We want to know the biaxial strain in the (11-20) plane at which MoS2 (P6_3/mmc) has a mean nearest-neighbour distance of 2.3898 Å, to within 0.0005 Å. The runs below were done with PBE+D3(BJ) in GPAW 26.7.0. Calculations are available only at the following settings: -1, 0, +1 and +2 %.

The first run, at +1 %, gives 2.4000 Å. The value so far is too high. Since stretching a crystal usually moves its atoms apart, the next run moves to 0 %, which gives 2.3993 Å. Right direction, not far enough. The next run is at −1 %, which gives 2.3901 Å. Since this is within the tolerance, the search is complete.